### Finding the pressure at which ScN (rock salt) reaches a target density

Calculations with r2SCAN in VASP determine at which pressure the density of ScN (rock salt) reaches 4.467 g/cm³ within 0.020 g/cm³. Calculations are available only at 0, 5, 10, 15 and 20 GPa.

A first run at 20 GPa gives 4.625 g/cm³.

Because pressure raises the density, a value that is too high calls for 10 GPa. This gives 4.457 g/cm³.

The result matches the target of 4.467 g/cm³ within tolerance, and no further runs are needed.